CdI2 (single layer): choice of biaxial strain in its plane for a target mean nearest-neighbour distance

PBEsol calculations in Quantum ESPRESSO are used to find the biaxial strain in its plane that gives CdI2 (single layer) a mean nearest-neighbour distance of 3.0045 Å. A result within 0.0010 Å counts as a match. No setting other than 0, +1, +2 and +3 % is open for a run.

First run: 2.9852 Å at +1 %. A value that is too low calls for a change of setting. It is known that stretching a crystal usually moves its atoms apart. This points to +2 %. With +2 %, the value is 2.9947 Å. The next setting comes from a straight line through the last two runs, which gives about +3.0 %. The nearest available choice is +3 %. The run there gives 3.0045 Å. The search ends here, after three runs. The result is within the tolerance.